Using LDA in the unnamed code, we look for the biaxial strain in the (001) plane at which the in-plane stress of Cu6Sn5 (C2/c) equals -5.387 GPa to within 0.500 GPa. Keep in mind that calculations are available only at -3, -1.5, +1.5 and +3 %, so the answer has to be one of these settings.

Starting at +3 %, we find 4.882 GPa. So far the result is too high. Recall that more stretching needs more tensile stress. Following that, we try +1.5 % next and obtain 2.645 GPa. Fitting a straight line to the last two results suggests -3.9 %. Rounding to the nearest available setting, we run -3 % and get -5.417 GPa. This meets the target of -5.387 GPa within the tolerance, so no further runs are needed.

For reference, here are all the runs in the order they were carried out.

\begin{tabular}{lr}
\hline
strain (\%) & in-plane stress (GPa) \\
\hline
3 & 4.882 \\
1.5 & 2.645 \\
-3 & -5.417 \\
\hline
\end{tabular}